Finding the strain along [0001] under uniaxial stress that gives Na4HgP2 (R-3m) the right mean nearest-neighbour distance

This search looks for the strain along [0001] under uniaxial stress that brings the mean nearest-neighbour distance of Na4HgP2 (R-3m) to 2.691 Å, to within 0.002 Å, using r2SCAN in VASP 6.6.1. Runs are available at -1.5, -0.75, 0, +0.75 and +1.5 % and at no other settings.

A first calculation at 0 % yields 2.685 Å.

So far the result is too low. Physics offers a guide here: stretching a crystal usually moves its atoms apart. Following that hint, the next run uses +0.75 % and yields 2.692 Å.

This result is close enough to the target of 2.691 Å, and the search stops.